Calculations with LDA in ABINIT are used to find the pressure at which NbAlRu2 (Heusler) has a mean nearest-neighbour distance of 2.608 Å, to within 0.002 Å. The choice is limited to 0, 3, 6, 9 and 12 GPa, because runs were possible only at these settings.

The first run, at 0 GPa, gives 2.635 Å.

Up to this point the value was too high. It is known that pressure usually brings the atoms closer together, so the search moved to 6 GPa and obtained 2.616 Å.

A linear estimate based on the last two runs points to about 8.5 GPa. We therefore run at 9 GPa, the closest available setting, and obtain 2.607 Å.

This meets the target within the tolerance, which ended the search.